The following question is considered: at which strain along [010] under uniaxial stress is a transverse strain of 0.88 % obtained for LaZnSn (Ima2), within 0.08 %? It is answered by calculations with PBEsol in VASP. The settings open to calculation are restricted to -1.6, -0.8, +0.8 and +1.6 %.

At −0.8 %, the first run yields 0.36 %. The value obtained so far is too low. Since a crystal that is stretched in one direction usually shrinks across it, the next run is made at −1.6 %, which gives 0.92 %. With this result the target of 0.88 % is reached within the tolerance, and the search is ended. The setting at which exactly 0.88 % would be reached is estimated by interpolation between the runs as about −1.543 %.